I have 8 sheets that contain indium to choose from, and I want one with an ionisation energy of 6.176 eV within 0.080 eV. I compute the ionisation energy for one candidate at a time, with r2SCAN+rVV10 in VASP 6.6.1. The starting point was a set of structures relaxed earlier with PBE+D3(BJ). Here are the known values of the band gap for the candidates, taken from earlier calculations.

\begin{tabular}{lrr}
\hline
candidate & form & band gap (eV) \\
\hline
GaInTe2 & single layer & 1.783 \\
In2TeSe & 2 layers & 1.165 \\
InAgI4 & 2 layers & 0.830 \\
Ga2InSe2S & single layer & 2.326 \\
InTe & 2 layers & 1.277 \\
InClO & single layer & 3.208 \\
InS & single layer & 2.356 \\
InBrO & 2 layers & 2.759 \\
\hline
\end{tabular}

Earlier results for sheets that contain indium indicate that the ionisation energy tends to be higher when the band gap is larger, so I chose candidates with this in mind. First I calculated InAgI4, and the ionisation energy is 5.810 eV. The value is too low. So the next pick is In2TeSe, whose band gap is larger, at 1.165 eV. It gives 5.439 eV. Against the rule of thumb, In2TeSe took the result further from the target. The band gap is clearly not the only factor, and the search goes on. Since the result is too low, I moved to GaInTe2, whose band gap is larger at 1.783 eV. The result is 5.654 eV. The value is below the target. I therefore chose Ga2InSe2S, with its larger band gap of 2.326 eV, and got 6.189 eV. I therefore ended the search here, since this is the crystal I set out to find.